## Identifying a candidate with the required effective electron mass among crystals of four elements

Using the unnamed code with r2SCAN, the effective electron mass is calculated for candidates from 11 crystals of four elements, one at a time, until one reaches 0.60 mₑ within 0.02 mₑ.

The candidates and their minimum direct gap, as obtained in earlier calculations, are tabulated below.

| candidate | structure | minimum direct gap (eV) |
|---|---|---|
| SrCaTi2O6 | Fm-3m | 2.292 |
| Y2SiSnO7 | Cm | 4.551 |
| YGa2InN4 | Cm | 1.441 |
| Ba3ZrPb2O9 | P-3m1 | 1.507 |
| Mg2ZrTiO6 | I4mm | 3.708 |
| Al2Ga3InSb6 | Cm | 0.389 |
| Na3LiNb4O12 | C2 | 4.334 |
| Cs2AlCuBr6 | Fm-3m | 0.455 |
| MgCu2SiS4 | I-42m | 2.121 |
| Zn3Be2SeS4 | I-4m2 | 3.345 |
| Ti2SnPb3O9 | P4/mmm | 2.078 |

The choice is guided by earlier results for crystals of four elements, in which a larger minimum direct gap usually accompanies a larger effective electron mass. The search starts with Cs2AlCuBr6, which gives 0.22 mₑ. This is too low, so a crystal with a larger minimum direct gap comes next: YGa2InN4, whose minimum direct gap is 1.441 eV. It gives 0.14 mₑ. Contrary to expectation, YGa2InN4 takes the value further from the target, which shows that the minimum direct gap does not determine everything. The search goes on. With the value below the target, a candidate with a larger minimum direct gap is needed, and SrCaTi2O6 (2.292 eV) gives 0.59 mₑ. With this the search is complete after three runs: this is the crystal required.